## Which of the crystals of space group P3m1 has the wanted density

The question: which of 9 crystals of space group P3m1 has a density of 7.142 g/cm³, within 0.100 g/cm³? The density is calculated with PBE+D3(BJ) in the unnamed code, for one candidate at a time.

The mean atomic mass is already known for every candidate. It is listed below.

```
candidate      mean atomic mass (u)
TaSn2Se2S4                       78
Zr5Se3S7                         61
NaTiWO4                          46
NbWTeS3                          83
Ga8Te2Se3S3                      72
Al2AsN                           36
AlGa3In4Se6S2                    77
TaMoSeS3                         75
Hf2V2SeS7                        64
```

Among crystals of space group P3m1, a higher mean atomic mass mostly goes with a higher density. We use this to choose the next candidate.

1. We begin with Al2AsN. It gives 4.236 g/cm³.
2. The value falls short. We choose AlGa3In4Se6S2 next, since its mean atomic mass, 77 u, is higher. It gives 4.921 g/cm³.
3. This is below the target. Next comes NbWTeS3, whose mean atomic mass is higher: 83 u. It gives 7.202 g/cm³.

That matches 7.142 g/cm³. The search ends after three runs.